Using PBE in the unnamed code, I searched 12 crystals that contain carbon for a net spin moment per atom of 0.424 μB, within 0.050 μB, one calculation at a time. Earlier calculations already give the density of states near the Fermi level of each candidate, and I have collected them in the table below.

| candidate | DOS within 0.2 eV of the Fermi level (states/eV per atom) |
|---|---|
| VCr3C4 (Pmmm) | 0.9 |
| TiSnPb3C3 (P3m1) | 0.5 |
| Pr3GaC (Pm-3m) | 3.9 |
| Co8CN (Fm-3m) | 1.4 |
| Sc2Fe3Ru3C2 (P-4m2) | 0.9 |
| Al2Co6C (P4/mmm) | 1.0 |
| Pr3AlC (Pm-3m) | 4.0 |
| TaCrC2 (P4/mmm) | 0.5 |
| ZrVCr4C4 (C2/m) | 0.8 |
| Nb3CrC2N2 (P-6m2) | 0.5 |
| Co3HgC (Pm-3m) | 1.1 |
| V2Si3C5 (P3m1) | 0.4 |

In earlier results for crystals that contain carbon, a higher density of states near the Fermi level is mostly paired with a larger net spin moment per atom. I used that pattern to decide which candidate to try.

1. I started with Nb3CrC2N2, which gives 0.250 μB.
2. That is too low, so next comes a crystal with a higher density of states near the Fermi level: Al2Co6C, with 1.0 states/eV per atom. It gives 0.455 μB.

This is the crystal I was looking for, and the search ends after two runs.